At which biaxial strain in the (001) plane does the density of V5SiB2 (I4/mcm) come to 5.72 g/cm³, within 0.02 g/cm³? We find out with AM05 in SIESTA. The runs exist for -2, -1, 0, +1 and +2 %, and for no other settings.

The first run, at 0 %, gives 5.77 g/cm³.

Our current result is too high. Because stretching a crystal usually lowers its density, we choose +1 % next. That run gives 5.69 g/cm³.

The target of 5.72 g/cm³ sits between the results of 0 % and +1 %, two adjacent settings. Neither is close enough. So the search stops here. The nearer one is +1 %, which gives 5.69 g/cm³. A straight line between them meets the target at about +0.6 %.